Which of the crystals of space group P4_2/mnm reaches the wanted minimum direct gap?

Among 10 crystals of space group P4_2/mnm, we look for a minimum direct gap of 9.314 eV, within 0.100 eV. One candidate at a time, HSE06 calculations in VASP give the minimum direct gap.

The table below lists the mean nearest-neighbour distance of each candidate from earlier calculations.

| candidate | mean nearest-neighbour distance (Å) |
|---|---|
| BeO | 1.6128 |
| In3Ru | 2.6639 |
| In3Os | 2.6698 |
| MgTe | 2.7794 |
| BeS | 2.0810 |
| Ta2ZnO6 | 1.9906 |
| NaO | 1.8897 |
| ZnS | 2.3202 |
| MgS | 2.4304 |
| MgSe | 2.5547 |

Earlier results for crystals of space group P4_2/mnm show that those with a larger mean nearest-neighbour distance mostly have a smaller minimum direct gap. We use this to guide the choice. First comes BeS, with a result of 4.944 eV. The value falls short, and NaO (mean nearest-neighbour distance 1.8897 Å, which is smaller) comes next, giving 4.012 eV. NaO moves the result away from the target, which shows the limits of the mean nearest-neighbour distance as a guide. We need a higher result, so we take BeO, with a smaller mean nearest-neighbour distance of 1.6128 Å. The calculation gives 9.245 eV. This is the crystal we look for, and no further candidates are needed.